At which thickness of a film with (11-20) faces does the electron affinity of Zn2SeS (P3m1) reach 3.33 eV, within 0.02 eV? This is answered by calculations with r2SCAN in the unnamed plane-wave code. The admissible settings are 3.9, 5.8, 7.8 and 9.7 Å, and no values between them are computed.

The search starts at 3.9 Å. The result there is 2.96 eV. Since the first run sat at the end of the available range and fell short of the target, the remaining candidates all lie on one side. 5.8 Å is taken next and yields 3.28 eV.

Continuing in the same direction, the next run is at 7.8 Å, giving 3.34 eV. This is within the tolerance, so the search ends.